# A crystal with the wanted density, picked from crystals that contain copper

Goal: find which of 13 crystals that contain copper has a density of 6.72 g/cm³, within 0.20 g/cm³. We calculate the density one candidate at a time with PET-OMat-S in UPET.

We already have the mean atomic mass for all candidates, listed here:

| candidate | structure | mean atomic mass (u) |
|---|---|---|
| CoCuAg2 | Pmm2 | 84.55 |
| ZnGa2CdCu2S6 | P1 | 53.06 |
| MgCu2WO6 | R3 | 43.12 |
| ZrCuSiAs | P4/nmm | 64.44 |
| Li3CuB4C4 | P2/m | 14.64 |
| Mg4CuSe5 | I4/mmm | 55.56 |
| TiCoCu | Imma | 56.78 |
| Cu2SiAsP | P4mm | 52.21 |
| TiCuAgW | P4mm | 100.78 |
| Cu2GeS3 | Imm2 | 49.32 |
| InCuPd2 | I4/mmm | 97.80 |
| LaCuSn | P6_3/mmc | 107.06 |
| NiCuSn3 | P3m1 | 95.67 |

Earlier work on crystals that contain copper suggests a rule of thumb: where the mean atomic mass is higher, the density is mostly higher too. We follow it here. First candidate: TiCuAgW, with a density of 10.75 g/cm³. The last result is above the target, so the search moves to a lower mean atomic mass. Mg4CuSe5, with 55.56 u, gives 4.58 g/cm³. Linear estimate: a mean atomic mass of about 71.24 u. The nearest remaining candidate is ZrCuSiAs at 64.44 u, which gives 6.57 g/cm³. This one fits 6.72 g/cm³ within the tolerance, so the search ends here after three runs.